## Step by step: reaching a chosen lattice parameter c in TiCl2F2 (Cmmm) by changing the share of Cl replaced by Br

Here we search for the share of Cl replaced by Br that gives TiCl2F2 (Cmmm) a lattice parameter c of 3.897 Å, with a tolerance of 0.001 Å, by running PET-MAD-S 1.6+D3(BJ) calculations in UPET. Runs are available at 0, 33.3, 66.7, 83.3 and 100 % and at no other settings.

We start at 100 % and get 3.902 Å. The value from the first run, made at the end of the range, is too high. The remaining settings all lie on one side, so 66.7 % comes next. It yields 3.897 Å. This result is close enough to the target, so the search stops after two runs.